**Value of pressure giving a required lattice parameter c for In2B3As2N3 (R3m)**

For In2B3As2N3 (R3m), the pressure is varied until the lattice parameter c is 49.5345 Å within 0.0700 Å. All runs use rVV10 in the unnamed code. Calculations can be run at 0, 1.5, 3, 4.5 and 6 GPa only.

A first run at 0 GPa yields 50.0109 Å. The value so far is too high. Since pressure usually shortens the lattice parameters, the next run uses 3 GPa, which gives 49.1773 Å. A straight line through the last two runs reaches the target at about 1.7 GPa. The nearest available setting, 1.5 GPa, gives 49.5305 Å. This is within the tolerance. The search is complete after three runs.

All runs described above are listed below in the order in which they were made.

```
pressure (GPa)    c (Å)
0               50.0109
3               49.1773
1.5             49.5305
```